Selecting among crystals of space group P4/nmm by bulk modulus

Calculations with MACE at the MACE-MPA-0 level are applied to 11 crystals of space group P4/nmm, one at a time, to find a crystal whose bulk modulus is 121 GPa within 10 GPa.

Previous calculations have established the mean nearest-neighbour distance for each candidate, and the table that follows gathers these results.

| candidate | mean nearest-neighbour distance (Å) |
|---|---|
| TaSiP | 2.55 |
| ScInN2 | 2.24 |
| CrMoN | 2.02 |
| NaGaSi | 2.74 |
| NaCdSi | 2.89 |
| CoNiGe4 | 2.46 |
| TaNbC2 | 2.22 |
| CaZr2Pb2 | 3.10 |
| ZrSiS | 2.62 |
| HfTaN | 2.26 |
| BaIrGe | 2.80 |

Earlier results for crystals of space group P4/nmm show that those with a larger mean nearest-neighbour distance mostly have a lower bulk modulus, and this trend guided the choice of candidates.

Calculated first, HfTaN has a bulk modulus of 195 GPa. The value lies above the target, which points to a candidate whose mean nearest-neighbour distance is larger. For CoNiGe4, with 2.46 Å, the result is 122 GPa. This crystal is therefore the one that was sought, and the search ended there.